The aim is to find the biaxial strain in the (001) plane at which the mean nearest-neighbour distance of Ni3PtSi2Ge2 (Pm) reaches 2.3488 Å, to within 0.0005 Å. Calculations with SevenNet-l3i5 in SevenNet are used for this. No settings other than -0.75, 0, +0.75 and +1.5 % are available for calculation.

At 0 %, the first result is 2.3462 Å. +1.5 % is chosen next because the value is too low and stretching a crystal usually moves its atoms apart. It gives 2.3513 Å. By a linear estimate the target lies at about +0.76 %. The nearest setting is +0.75 %, and it returns 2.3490 Å. That is close enough to 2.3488 Å, and the search finishes here.